The question is which biaxial strain in the (0001) plane brings the density of ZrHfAl4C5 (R3m) to 5.38 g/cm³ within 0.02 g/cm³. I calculate this with PBEsol in VASP. I can give results for 0, +1, +2 and +3 % only, since these are the settings at which runs are possible.

At +2 %, the first result is 5.43 g/cm³.

The last result was too high. Since stretching a crystal usually lowers its density, the target lies toward +3 %, and that run gave 5.35 g/cm³. No setting meets the tolerance. The target of 5.38 g/cm³ lies between the results for +2 % and +3 %, which are neighbours, but neither is close enough. The closest is +3 % with 5.35 g/cm³, and a straight line between the two results reaches the target at about +2.6 %.